This search looks for the share of Cl replaced by Br that gives LiCl (rock salt) a band gap of 6.02 eV, within 0.08 eV. All runs use PBE in ABINIT. The choice is limited to 0, 25, 50, 75 and 100 %. Runs at other settings are not possible.

At 0 %, the first calculation gives 6.21 eV. Run one was at an extreme setting. The value was above the target. Only one direction is left to search. 25 % was tried next. Result: 5.81 eV. Result: no available setting fits. The target of 6.02 eV falls between 0 % and 25 %. Neither result is within the tolerance. Best result: 0 %, with 6.21 eV. A straight line between the two would hit the target near 12 %.